# Search among crystals that contain phosphorus for a wanted longitudinal speed of sound

Calculations with SevenNet-l3i5 in SevenNet were run one candidate at a time to find which of 14 crystals that contain phosphorus had a longitudinal speed of sound of 4.17 km/s, within 0.10 km/s. The volume per atom of each candidate was already known from earlier calculations and is listed below.

```
candidate,structure,volume per atom (Å³)
Ga3AsPN,P3m1,18.57
In2AsP,P-4m2,28.04
Al3P3N8,P-6,10.93
Al3Ga3As5P,Cm,23.14
CdPbP2,P-4m2,28.44
Ga6InSb5P2,R3m,27.51
Sc5Al2P7,C2/m,18.09
TaWMo2P4,Pmm2,14.94
ZrZnP,P-62m,16.52
Ba2Sr2P2O,I4/mmm,28.79
In3AgP2Te2,P-4m2,30.52
Al5SbAs3P,R3m,24.21
NbP,rock salt,16.39
Al3AsPN,P3m1,17.94
```

The choice of the next candidate followed earlier results for crystals that contain phosphorus, in which a larger volume per atom was mostly accompanied by a lower longitudinal speed of sound.

The search began with Al3AsPN. Its longitudinal speed of sound was calculated as 6.16 km/s. That was too high, so a crystal with a larger volume per atom came next: Al5SbAs3P, whose volume per atom was 24.21 Å³. It gave 5.37 km/s. With the result too high, we chose Ba2Sr2P2O, whose volume per atom of 28.79 Å³ was larger. Its calculation gave 4.17 km/s. This was the crystal we had been looking for, and the search ended there.